### Searching crystals of space group P4mm for a wanted maximum atomic spin moment

We look for a crystal with a maximum atomic spin moment of 3.714 μB, within 0.100 μB. There are 10 crystals of space group P4mm to choose from. Each candidate is calculated on its own, with PBE in CP2K. Structure relaxation was a separate step. It used another method, PBEsol. Earlier calculations give the density of states near the Fermi level of each candidate. The table lists them.

| candidate | DOS within 0.2 eV of the Fermi level (states/eV per atom) |
|---|---|
| InFeCuMo | 0.693 |
| BaYMnCuO5 | 0.217 |
| Mn3In2Ru3C2 | 0.562 |
| Mg2MnZnO4 | 0.061 |
| CrInFeCu | 1.738 |
| Mn3Fe3Sn2 | 0.691 |
| Ni3Pd2Pt3 | 2.058 |
| Mn3Rh3Sn2 | 0.945 |
| CrInCoCu | 1.443 |
| Al3CoNiRh | 0.384 |

We use a trend from earlier results. In crystals of space group P4mm, a higher density of states near the Fermi level usually comes with a smaller maximum atomic spin moment. The first candidate is Mn3Rh3Sn2. The calculation gives 3.333 μB. The result is too low. Next comes a crystal with a lower density of states near the Fermi level. We take InFeCuMo (0.693 states/eV per atom) and get 2.413 μB. Against the rule of thumb, InFeCuMo moves us away from the target. The density of states near the Fermi level is clearly not all that counts. The search continues. To bring the value up, a crystal with a lower density of states near the Fermi level is chosen. This is BaYMnCuO5 (0.217 states/eV per atom), which gives 3.728 μB. This is the crystal we were looking for.